# Screening crystals that contain copper for a target bulk modulus

This search covers 12 crystals that contain copper. The target bulk modulus is 66.7 GPa, with a tolerance of 2.0 GPa. One candidate at a time is calculated with PET-MAD-S 1.6, using UPET 0.3.1.

For each candidate, earlier calculations provide the formation energy. The table collects these values.

```
candidate,formation energy (eV/atom)
Cs2CuBiF6 (P4/mmm),-2.4277
InCuSeS (R3m),-0.5548
ZrAl4Cu (Cmme),-0.0571
CuAg5Ge2 (Pm),0.1619
AlCu2Ru (P-3m1),0.0996
Ga2CuSbS2 (I-4m2),-0.4544
HfTiZn2Cu4Se8 (C2),-0.7292
CdCuGe (Ima2),0.1464
Cu3AuSn4 (Pmma),0.0079
Cu2HgSiTe3Se (Cc),-0.1045
Cu3AsS3 (R3c),-0.2374
Al2CuAu (P3m1),-0.0725
```

We use a rule from earlier results for crystals that contain copper. In these crystals, the bulk modulus mostly rises with the formation energy. So a higher formation energy points to a higher bulk modulus.

We start with AlCu2Ru. The calculation gives 156.2 GPa.

The result is too high. The search moves to a lower formation energy. The next candidate is HfTiZn2Cu4Se8, at -0.7292 eV/atom. It yields 65.8 GPa.

This crystal meets the target within the tolerance. No further candidates are needed.